### Search among crystals of space group R3m that contain tellurium for a specified band gap

To find which of 8 crystals of space group R3m that contain tellurium has a band gap of 0.9 eV within 0.1 eV, calculations with HSE06@PBE in GPAW 26.7.0 were carried out candidate by candidate. The crystal structures had previously been relaxed with r2SCAN.

The candidates are listed below together with their known mean atomic mass.

```
candidate  mean atomic mass (u)
Ca2TeSe                   71.68
CdPbTeSe                 131.55
MgPbTeSe                 109.52
MgZnTe2                   86.22
GeTe                     100.11
ZnCdTe2                  108.25
MgHgTe2                  120.02
MgCdTe2                   97.98
```

The selection was guided by earlier results for crystals of space group R3m that contain tellurium, in which a higher mean atomic mass is mostly accompanied by a smaller band gap. First, Ca2TeSe was calculated, yielding a band gap of 3.2 eV. As the value exceeded the target, MgHgTe2, whose mean atomic mass is higher at 120.02 u, was calculated next and gave 0.9 eV. The result matches the target of 0.9 eV, and the search among the crystals was ended.